Target: a maximum zone-centre phonon frequency without LO shift of 454 cm⁻¹, within 20 cm⁻¹, among 13 crystals that contain rubidium. Each candidate is calculated in turn with PET-OMat-S in UPET. Known values of the mean atomic mass for the candidates:

| candidate | structure | mean atomic mass (u) |
|---|---|---|
| Rb2HfCdTe4 | P-6m2 | 121.53 |
| Rb4CuBiBr3 | P-6m2 | 94.90 |
| Rb5Ag3 | P3m1 | 93.87 |
| RbSrLaWO6 | F-43m | 59.18 |
| Rb2HfCdSe4 | P-6m2 | 97.22 |
| RbLaV2O6 | Fm-3m | 42.23 |
| CsRbCa2Cl6 | P4/mmm | 51.12 |
| RbYBr2Cl2 | R3m | 67.51 |
| Rb2HfCl6 | Fm-3m | 62.46 |
| RbLiS2 | P3m1 | 39.13 |
| CsRbSnBr6 | F-43m | 90.72 |
| RbLaSi4 | Pmmm | 56.12 |
| CsRbIn2Cl6 | F-43m | 66.07 |

Earlier results for crystals that contain rubidium show that those with a higher mean atomic mass mostly have a lower maximum zone-centre phonon frequency without LO shift, which guides the choice.

First, RbLaV2O6 is calculated: 746 cm⁻¹. Since the value exceeds the target, RbYBr2Cl2 follows, with a higher mean atomic mass (67.51 u) and a result of 236 cm⁻¹. A linear estimate from the last two results gives a mean atomic mass of about 56.70 u. The closest remaining candidate, RbLaSi4 at 56.12 u, yields 459 cm⁻¹. This crystal satisfies the target within tolerance and is the one sought.